There are 13 point defects in crystals that contain carbon to choose from. The aim is a change in volume per atom of 3.8 %, within 0.2 %. Candidates are calculated one after the other with GFN1-xTB in tblite. For each candidate, the distance to the site's neighbours has already been calculated. We collect these values here.

```
candidate   crystal structure                      defect  mean distance to neighbours (Å)
Si3GeC4                 P-43m  Sb-doped, cell of 32 atoms                             2.12
Ti3CN2                  P-3m1                    8.33% Hf                             2.21
Ti3VC2N2                  R3m                       25% S                             2.38
C                     diamond  As-doped, cell of 54 atoms                             1.78
Ge3C5                   P-43m  As-doped, cell of 64 atoms                             2.02
Ti3MoCN3                 Amm2  Bi-doped, cell of 32 atoms                             2.33
Ti8C5                    R-3m                        5% P                             2.31
Si4GeC5                  P3m1  Bi-doped, cell of 40 atoms                             2.23
Ti4C3N                   R-3m  Cl-doped, cell of 32 atoms                             2.33
TiSi4C5                   R3m   P-doped, cell of 40 atoms                             1.88
Si5Ge3SnC3               P3m1   P-doped, cell of 36 atoms                             2.30
Si3C5                   P-43m   B-doped, cell of 32 atoms                             1.75
Si5SnC6                  P3m1  Ge-doped, cell of 48 atoms                             1.99
```

Earlier results for point defects in crystals that contain carbon show a pattern. Those with a larger distance to the site's neighbours mostly have a larger change in volume per atom. This guides the choice of candidates. We begin with Ge-doped Si5SnC6. The result is 0.4 %. The result lies below the target. We therefore turn to a crystal with a larger distance to the site's neighbours: P-doped Si5Ge3SnC3, at 2.30 Å. Its value is −1.5 %. The result for P-doped Si5Ge3SnC3 moved away from the target, against the rule of thumb. The distance to the site's neighbours is not all that counts. The search continues. With the result below the target, Ti3VC2N2 with 25% S is calculated next, as its distance to the site's neighbours of 2.38 Å is larger. This yields 6.1 %. This is too high. The next candidate should have a smaller distance to the site's neighbours. We take Ti8C5 with 5% P, with a distance to the site's neighbours of 2.31 Å. It gives 2.3 %. The value is too low. A larger distance to the site's neighbours is called for, so Bi-doped Ti3MoCN3 comes next (2.33 Å). The result is 3.7 %. This crystal meets the requirement, and the search ends.